Among 13 crystals of space group Fm-3m, the search looks for one with a band gap of 3.57 eV, within 0.20 eV. Each candidate is calculated separately with PBEsol in PySCF 2.15.1. These calculations start from structures relaxed with another method, r2SCAN. Each candidate's mean atomic mass is available in advance and appears in the table below.

| candidate | mean atomic mass (u) |
|---|---|
| Sr2HfSnO6 | 56.84 |
| Ba2HfTiO6 | 59.70 |
| Tl2PtCl6 | 90.73 |
| Cs2GeCl6 | 61.24 |
| ZrRuPb2O6 | 70.27 |
| Rb2ZrCl6 | 52.76 |
| Cs2WBr6 | 103.23 |
| Cs2SnBr6 | 95.99 |
| Sr2HfGeO6 | 52.24 |
| Ba2NbRuO6 | 56.46 |
| Sr2HfPbO6 | 65.69 |
| K3MoI6 | 97.46 |
| Cs2ZrCl6 | 63.30 |

Among crystals of space group Fm-3m, a higher mean atomic mass mostly goes with a smaller band gap, according to earlier results. This guides the choice of candidates.

Calculation of Ba2HfTiO6 comes first and gives 2.33 eV. The result is too low, so the next candidate has a lower mean atomic mass: Sr2HfGeO6, with 52.24 u. It gives 4.47 eV. A straight line through the last two results puts the target at a mean atomic mass of about 55.38 u. Of the remaining candidates, Ba2NbRuO6 comes nearest, at 56.46 u, and gives 0.00 eV. Linear estimate from the last two results: a mean atomic mass of about 53.09 u. Nearest candidate left: Rb2ZrCl6, with 52.76 u, giving 3.49 eV. The value meets the target 3.57 eV within the tolerance, so this crystal is the result of the search.